At which pressure does the change in volume per atom of HfNb2N3 (P4/mmm) come to -1.176 %, within 0.090 %? We answered this with PBEsol calculations in VASP. Only 1.5, 3, 4.5 and 6 GPa are available as settings for the runs.

Starting at 6 GPa, we obtain -1.820 %. Since the first run used an extreme setting and came out too low, the search could only continue in one direction. 3 GPa was next and gave -0.937 %. A straight line through the last two runs points to about 3.8 GPa. The run at 4.5 GPa, the nearest setting, gives -1.384 %. Neither 3 GPa nor 4.5 GPa gives a result within the tolerance, although the two settings are neighbours and the target of -1.176 % lies between their results. The best result is -1.384 %, for 4.5 GPa. A straight line through both results reaches the target at roughly 3.8 GPa.